## Target band gap search in crystals of three elements

Which of 14 crystals of three elements has a band gap of 1.308 eV, within 0.200 eV? The band gap is calculated with SCAN in VASP 6.6.1, one candidate at a time. Before the calculations, each structure was relaxed with PBE. Listed below: the known mean atomic mass of all candidates.

```
candidate,mean atomic mass (u)
WGeC2 (P3m1),70.1
Au3BrCl2 (Immm),123.6
BaIn4Si3 (P4/mmm),85.1
VCrO4 (Cmcm),27.8
Sc2AlN3 (I4/mmm),26.5
GaPO4 (C222_1),27.4
LiAlS2 (R3m),24.5
NaBiO3 (R-3),56.0
Mo10Si3Ge3 (Fmm2),78.9
GaAlSb2 (R3m),85.1
YbScSi2 (Amm2),68.5
LiAlSe2 (R3m),48.0
LuTaO4 (C2/c),70.0
GaAlP2 (F-43m),39.7
```

For crystals of three elements, a higher mean atomic mass has mostly gone with a smaller band gap in earlier results. The choice is guided by that. Starting with Mo10Si3Ge3 gives 0.000 eV. Since the result falls short of the target, NaBiO3 follows, with a lower mean atomic mass of 56.0 u, and yields 1.351 eV. This crystal is the one sought, matching 1.308 eV. The search ends after two runs.